Among 10 crystals of space group R3m, the task is to find one with a minimum optical phonon frequency of 35.9 cm⁻¹, within 3.0 cm⁻¹. Candidates were run with PET-OMat-S+D3(BJ) in UPET, one by one. Previous calculations already provide the bulk modulus for all candidates. They are collected in the table.

| candidate | bulk modulus (GPa) |
|---|---|
| Cs4CdAsP | 13.02 |
| Ti2InNi2P | 143.31 |
| Y2ScAlN4 | 183.80 |
| ScAsTeSe2 | 45.72 |
| Y2ScGaN4 | 177.42 |
| Al7Sb3As4 | 62.86 |
| BiAsTe2Se | 38.49 |
| Zn2HgS3 | 68.11 |
| Bi3Sb5 | 38.44 |
| Y2ScInN4 | 168.96 |

Within crystals of space group R3m, the bulk modulus and the minimum optical phonon frequency have mostly risen together in earlier results: a higher bulk modulus, a higher minimum optical phonon frequency. That helps decide where to look.

1. The search begins with BiAsTe2Se, which gives 44.2 cm⁻¹.
2. Too high, so we looked for a lower bulk modulus. The choice is Cs4CdAsP, whose bulk modulus is 13.02 GPa, and the result is 35.1 cm⁻¹.

The search is finished: this is the crystal that was sought, found after two runs.